# Finding the strain along [11-20] under uniaxial stress that gives In4As3P (R3m) a target density

Target: a density of 5.398 g/cm³ for In4As3P (R3m), within 0.006 g/cm³. The strain along [11-20] under uniaxial stress is varied in PBEsol runs with VASP. We can run at -2.4, -1.2, 0, +1.2 and +2.4 % only.

The first run, at +1.2 %, gives 5.367 g/cm³. Stretching a crystal usually lowers its density. With the current value too low, the next setting is 0 %, which yields 5.394 g/cm³. This is within tolerance of the target, so the search ends.